### Pressure required for a given Poisson's ratio of CaMg2Sb2 (P-3m1)

This section determines the pressure for which the Poisson's ratio of CaMg2Sb2 (P-3m1) is 0.2720 within 0.0030. All runs use PET-OMAD-S in UPET. Runs are available at 0, 2, 4, 6 and 8 GPa and at no intermediate or further settings.

Starting at 2 GPa, the calculated value is 0.2501. The value is below the target, and the direction of change is not yet known, so a second run is done at 4 GPa, giving 0.2714. This meets the target within the tolerance. The search stops here, with two runs made in total.